Band gap of HfO2 (P2_1/c) as a function of pressure

At which pressure does the band gap of HfO2 (P2_1/c) reach 3.89 eV, within 0.03 eV? Calculations with WC in SIESTA 5.4.2 answer this. The settings available for runs are 0, 3, 6 and 9 GPa, and no others.

The search begins with a run at 6 GPa, which gives 4.20 eV.
This is too high. One run does not show which way to go. A second run at 9 GPa gives 4.41 eV.
That step was in the wrong direction. A run on the other side, at 0 GPa, gives 3.91 eV.
This falls within the tolerance of the target value, 3.89 eV. The search ends after three runs.